We look for the strain along [0001] under uniaxial stress that brings the mean nearest-neighbour distance of ZrTe (WC type) to 2.9118 Å (tolerance 0.0010 Å), calculating with PBEsol in CP2K 2026.2. Only the settings -2.4, -1.2, 0, +1.2 and +2.4 % are available for runs.

Starting at +1.2 %, the result is 2.9255 Å.
So far the result is too high. It is known that stretching a crystal usually moves its atoms apart, so 0 % is the next setting to try. It gives 2.9180 Å.
From a linear estimate the target lies at about -1.0 %. Running at the nearest setting, -1.2 %, yields 2.9112 Å.
The result lies within the tolerance, and the search ends after three runs.